# Searching crystals that contain sodium for a wanted minimum direct gap

Which of 10 crystals that contain sodium has a minimum direct gap of 3.5 eV, within 0.2 eV? The minimum direct gap was calculated with r2SCAN in VASP 6.6.1, one candidate at a time. The table below gives the mean atomic mass of each candidate, which is known beforehand.

```
candidate	mean atomic mass (u)
Na3LiI4 (P-43m)	73
BaNaZrBiO6 (P4/nmm)	56
NaHfTiBiO6 (F-43m)	55
NaTeHO4 (P2_1/c)	31
NaZnF3 (cubic perovskite)	29
Na2Zr3Cl8 (R3m)	46
Na2PtI6 (Fm-3m)	111
NaSrCO3F (P-6m2)	27
Na3SbS4 (I-43m)	40
NaHSO4 (P2_1/c)	17
```

Earlier results for crystals that contain sodium show that those with a higher mean atomic mass mostly have a smaller minimum direct gap. This guides the choice of the next candidate.

A first calculation for NaZnF3 yields a minimum direct gap of 6.4 eV. Since the value is too high, the next candidate should have a higher mean atomic mass. That is Na3LiI4, at 73 u, and it yields 4.5 eV. That is too high, so a crystal with a higher mean atomic mass comes next: Na2PtI6, with a mean atomic mass of 111 u. It gives 0.4 eV. No match found. The guiding rule and the data gathered point to a mean atomic mass from 73 u to 111 u, and none of the remaining candidates has one in that interval. Closest so far: Na3LiI4, with 4.5 eV.